I ask at which biaxial strain in the (001) plane the density of HfSi5N8 (I-4) reaches 4.854 g/cm³, within 0.004 g/cm³, and answer this with SCAN+rVV10 calculations in VASP 6.6.1. I could only run calculations at 0, +1, +2 and +3 %, so the answer is restricted to these settings.

My first run, at 0 %, gives 4.941 g/cm³. At this point my result was too high. It is known that stretching a crystal usually lowers its density, so the next setting I chose was +1 %, and it yielded 4.910 g/cm³.

A linear estimate from the last two points gives about +2.8 %. I therefore run at +3 %, the nearest available setting, and get 4.853 g/cm³. With 4.853 g/cm³ at +3 %, the target of 4.854 g/cm³ is reached after three runs.